Search over biaxial strain in the (001) plane for a set volume per atom of CaPd2As2 (I4/mmm)

Goal for CaPd2As2 (I4/mmm): find the biaxial strain in the (001) plane that gives a volume per atom of 18.62 Å³, to within 0.02 Å³. Runs are done in GPAW 26.7.0 at the PBEsol level. Runs can be done only at 0, +1, +2 and +3 %.

At +1 % the result is 18.79 Å³.

Current value too high. As stretching a crystal usually gives it more volume, 0 % is the setting to try now. It gives 18.63 Å³.

That meets the target: 0 %, with 18.63 Å³, after two runs.